# Setting the density of TiTa2Nb2Ru5 (P4/mmm) through the biaxial strain in the (001) plane

Which biaxial strain in the (001) plane brings the density of TiTa2Nb2Ru5 (P4/mmm) to 11.61 g/cm³? We accept anything within 0.01 g/cm³. To find out, we run PET-MAD-S 1.6 in UPET 0.3.1. There are runs at -1.5, 0, +1.5 and +3 %. Those are the only settings we can use.

The first run is at 0 %. It gives 11.71 g/cm³.

The value came out too high. What we know is that stretching a crystal usually lowers its density. So +1.5 % is the sensible next step. It gives 11.61 g/cm³.

That is close enough to the target. The search took two runs.